Finding a given ionisation energy among films that contain bromine

The ionisation energy of 8 films that contain bromine is calculated one by one with PBEsol (GPAW) until one reaches 6.817 eV within 0.070 eV. Geometry from a prior relaxation with PBE.

From earlier calculations, band gap is already available for each candidate:

```
candidate        crystal structure                     film  band gap (eV)
Li2BrCl(110)                P4/mmm                    5.3 Å            5.6
Rb2SnBr6(111)                Fm-3m                   12.7 Å            1.4
Li4BrCl3(10-10)                  –  14 Å, Br at the surface            4.7
CuAgBr2(11-20)                P3m1                    8.3 Å            1.2
Ca2BrF3(111)                     –  13 Å, Br at the surface            4.2
ZnHgBiBr(11-20)               P3m1                    9.4 Å            0.5
CsKBr2(11-20)                 R-3m                    9.9 Å            3.8
Cd2AsBr(11-20)                P3m1                    9.0 Å            0.8
```

Guide for the search: in earlier results for films that contain bromine, ionisation energy mostly rises with band gap, a larger band gap going with a higher ionisation energy.

Start with Rb2SnBr6(111): 6.305 eV. To bring the result up, CsKBr2(11-20) is calculated next, with a larger band gap of 3.8 eV. It gives 5.479 eV. Against the heuristic: CsKBr2(11-20) is further from the target. Band gap is not all that counts. Continuing. To bring the result up, Li2BrCl(110) is calculated next, with a larger band gap of 5.6 eV. It gives 6.811 eV. That meets the target of 6.817 eV, so this crystal is the one looked for. Stopped after three runs.